## Screening crystals that contain nickel for a chosen effective electron mass

Which of 8 crystals that contain nickel reaches an effective electron mass of 2.6 mₑ, within 0.1 mₑ? Each candidate is calculated in turn with SCAN in VASP 6.6.1. The band gap of each candidate, known from earlier calculations, is listed below.

```
candidate              band gap (eV)
Hf4NiPt3Ge4 (R3m)               1.01
Ti4NiPt3Ge4 (R3m)               1.00
Zr4NiPt3Ge4 (R3m)               1.08
NiWPb2O6 (Fm-3m)                2.30
ThNiSn (half-Heusler)           0.43
ZrHfNi2Sn2 (R3m)                0.51
TiNiGe (half-Heusler)           0.74
Sr2NiWO6 (Fm-3m)                2.54
```

For crystals that contain nickel, earlier results show that a larger band gap mostly goes with a larger effective electron mass, and this guides the choice.

The search starts with NiWPb2O6, which gives 2.2 mₑ. Since the result is too low, Sr2NiWO6 is taken next, with its larger band gap of 2.54 eV. It gives 2.6 mₑ. This crystal matches the target, and the search ends here.